## Control of the biaxial strain in the (110) plane to set the maximum zone-centre phonon frequency without LO shift of AlBP2 (P-4m2)

For AlBP2 (P-4m2), the biaxial strain in the (110) plane required for a maximum zone-centre phonon frequency without LO shift of 658 cm⁻¹ within 1 cm⁻¹ is located by successive PBE runs in VASP. Calculations are available only at the following settings: -2.25, -1.5, -0.75 and 0 %.

An initial run at -0.75 % gives 661 cm⁻¹.

Too high. To determine the trend, a second run is made at -1.5 %, yielding 666 cm⁻¹.

The linear estimate is -0.30 %. The nearest setting, 0 %, is calculated next and gives 656 cm⁻¹.

Neither -0.75 % nor 0 %, two neighbouring settings whose results enclose the target of 658 cm⁻¹, comes within the tolerance. 0 % is closest, with 656 cm⁻¹. By linear interpolation, the target would be reached at about -0.30 %.